## Pressure required for a target volume per atom of Al2GaCu2 (P3m1)

At which pressure does the volume per atom of Al2GaCu2 (P3m1) reach 14.5 Å³, within 0.1 Å³? Calculations with PBEsol in Quantum ESPRESSO 7.5 answer this. Runs can be performed at 0, 2, 4, 6 and 8 GPa and at no other setting.

First run: 8 GPa, with 13.6 Å³. With the value too low and given that pressure lowers the volume per atom, the next run uses 6 GPa. It gives 13.8 Å³. By a straight line through the last two results, the target lies at about −1.0 GPa. Run at the nearest setting, 0 GPa: 14.5 Å³. This meets the target within the tolerance, and no further runs are needed.